The runs below search for the biaxial strain in the (001) plane that gives GaInAs2 (P-4m2) a maximum zone-centre phonon frequency without LO shift of 246.0 cm⁻¹, allowing 0.5 cm⁻¹ either way. They were done with PBEsol in GPAW 26.7.0. The settings covered by the runs are -1, -0.5, 0, +0.5 and +1 %. No other settings can be checked with this data.

A first run is made at -0.5 %. It gives 250.3 cm⁻¹. The result lies above the target. To learn which way to go, a second run is made at 0 %, giving 248.1 cm⁻¹. From a straight line through the last two points, the target lies at about +0.48 %. The run at +0.5 %, which is closest to that, gives 245.7 cm⁻¹. Since this falls within the tolerance, the search is complete.